Among 10 crystals that contain lead, one was sought with a formation energy of -1.9207 eV/atom, within 0.0700 eV/atom. The PBEsol calculations, run in VASP 6.6.1, took one candidate at a time. The table below shows the volume per atom for every candidate, taken from earlier calculations.

```
candidate	structure	volume per atom (Å³)
Pb4TeSe2S	P4/mmm	29.09
HfFe2PbO6	R3	11.69
NaRePb2O6	Fm-3m	13.39
TaFePb2O6	P4/mmm	12.54
SiPb6O8	P6_3mc	19.66
HgPb2Te3	P-3m1	31.24
Mn2PbTe2Se	Imm2	32.52
SrSn2PbO6	Amm2	13.47
Cs4Pb4BrCl11	Pm	32.83
Sn2Pb2TeSe3	I4/mmm	28.81
```

Earlier results for crystals that contain lead showed that those with a larger volume per atom mostly had a higher formation energy, and this guided the choice.

The calculation for Cs4Pb4BrCl11, the first candidate, gave -1.5406 eV/atom. That was too high, so the next candidate had a smaller volume per atom: Sn2Pb2TeSe3, with 28.81 Å³. It gave -0.4193 eV/atom. The value for Sn2Pb2TeSe3 ended up further from the target, so the volume per atom evidently did not settle everything. The search proceeded. With the result too high, the next pick was HfFe2PbO6, whose volume per atom was smaller at 11.69 Å³. It gave -1.8948 eV/atom. This crystal met the target, and the search ended there.